Which of 13 crystals that contain lithium has a longitudinal speed of sound of 5.961 km/s, within 0.100 km/s? We calculate the longitudinal speed of sound one candidate at a time with CHGNet 0.3.0 in the chgnet package. The known mean atomic mass of every candidate appears in the following table.

| candidate | structure | mean atomic mass (u) |
|---|---|---|
| Li2NbVO6 | R3 | 25.4 |
| Li2TaNbO6 | R-3 | 38.4 |
| LiZnAs | half-Heusler | 49.1 |
| Li2TiMoO6 | R3 | 25.4 |
| Li2NbBiO6 | R3 | 41.2 |
| Li2TaSbO6 | R-3 | 41.3 |
| LiZnN | half-Heusler | 28.8 |
| Li2NbVO6 | R-3 | 25.4 |
| LiCrS2 | P-3m1 | 30.8 |
| LiInTe2 | I-42d | 94.2 |
| LiNbO3 | R3c | 29.6 |
| NaLiMg2V2O8 | Amm2 | 22.0 |
| LiPb | CsCl type | 107.1 |

Earlier results for crystals that contain lithium suggest a rule of thumb. If the mean atomic mass is higher, the longitudinal speed of sound is mostly lower, and this steers the search. We begin with Li2NbBiO6 and obtain a longitudinal speed of sound of 5.322 km/s. This is too low, so we move to a crystal with a lower mean atomic mass: LiNbO3, with 29.6 u. It gives 5.833 km/s. We need a higher result, so we take LiZnN, with a lower mean atomic mass of 28.8 u. The calculation gives 6.006 km/s. This is the crystal we look for, and no further candidates are needed.